This section searches 10 crystals that contain copper for one whose Debye temperature is 342.22 K, within 10.00 K. Each candidate is calculated in turn with LDA in GPAW 26.7.0. The mean atomic mass of each candidate is already known and is listed below.

| candidate | structure | mean atomic mass (u) |
|---|---|---|
| Al2CuAgS4 | I-4 | 44 |
| LiGa2CuTe4 | I-4 | 90 |
| NaCuS | P4/nmm | 40 |
| CuScO2 | R-3m | 35 |
| HfCu | CsCl type | 121 |
| LaCu2 | P6/mmm | 89 |
| NaCuSe | P4/nmm | 55 |
| AlCuPt | Imm2 | 95 |
| Al2CoCu | P4/mmm | 44 |
| Al2CuIr | P4/mmm | 77 |

Since earlier results for crystals that contain copper show that those with a higher mean atomic mass mostly have a lower Debye temperature, the mean atomic mass of each candidate offered a guide to where its Debye temperature would lie. Starting with CuScO2, the calculation gives 461.06 K. This is too high, so a crystal with a higher mean atomic mass is next: Al2CuIr, whose mean atomic mass is 77 u. It gives 414.43 K. The result is too high. Turning to a higher mean atomic mass, the next candidate is AlCuPt (95 u), which gives 335.76 K. This matches the target of 342.22 K, so the search stops with this crystal.